## Search over biaxial strain in the (100) plane for a target mean nearest-neighbour distance of Pb4TeSeS2 (Pm)

A search was made for the biaxial strain in the (100) plane that brought the mean nearest-neighbour distance of Pb4TeSeS2 (Pm) to 2.9140 Å, within 0.0009 Å, using calculations with r2SCAN+rVV10 in VASP. Only the settings 0, +0.75, +1.5 and +2.25 % were accessible to the calculations.

The search began at +1.5 %, where the result was 2.9211 Å. This was higher than the target. A single result did not show in which direction to move, so the calculation was repeated at +0.75 %, which gave 2.9266 Å.

A linear estimate put the target at approximately +2.47 %. The closest setting that could be used was +2.25 %, where the result was 2.9145 Å. As this was within the tolerance, the search stopped at that point.